**Tuning the mean nearest-neighbour distance of AlInAsP (Pmm2) by pressure**

The question is at which pressure the mean nearest-neighbour distance of AlInAsP (Pmm2) reaches 2.427 Å, within 0.001 Å. We answer it with PET-OMAD-S calculations in UPET 0.3.1. Only the settings 0, 0.5, 1 and 2 GPa can be used here, so any value in between has to be judged from these runs.

A first calculation at 0.5 GPa returns 2.444 Å. The current value is too high, and pressure usually brings the atoms closer together. This points to 1 GPa as the next setting. The run gives 2.438 Å. A straight line through the last two runs reaches the target at about 1.92 GPa. The nearest available setting is 2 GPa, which gives 2.427 Å. This is acceptably close to the target of 2.427 Å, so the search is complete.